Among 12 crystals of two elements, the one with a Debye temperature of 192.7 K, within 20.0 K, was sought by calculating one candidate after another with PBEsol in Quantum ESPRESSO 7.5. Previous calculations supply the volume per atom for all candidates, listed in the table that follows.

| candidate | structure | volume per atom (Å³) |
|---|---|---|
| Co3Au | Cu3Au type | 12.13 |
| BSb | zinc blende | 17.83 |
| SiC | zinc blende | 10.33 |
| HgF2 | fluorite | 14.21 |
| Al3Pt | Pm-3n | 15.04 |
| BaLi | CsCl type | 40.63 |
| Al2Co | CdI2 type | 13.27 |
| AgIr3 | Cu3Au type | 14.60 |
| LaY3 | Cu3Au type | 31.88 |
| RbH | rock salt | 26.01 |
| NbSe | Pm-3m | 20.69 |
| MoP | WC type | 14.11 |

The choice of candidates was guided by a trend seen earlier for crystals of two elements: where the volume per atom is larger, the Debye temperature is mostly lower.

The first candidate is Co3Au, whose Debye temperature comes out as 420.1 K.

The value is too high, which points to a crystal with a larger volume per atom, and NbSe, whose volume per atom is 20.69 Å³, yields 334.7 K.

The two most recent results, joined by a straight line, point to a volume per atom near 34.92 Å³, and LaY3, with 31.88 Å³ the closest of those left, gives 201.4 K.

That matches 192.7 K within the tolerance, so this crystal is the one being looked for.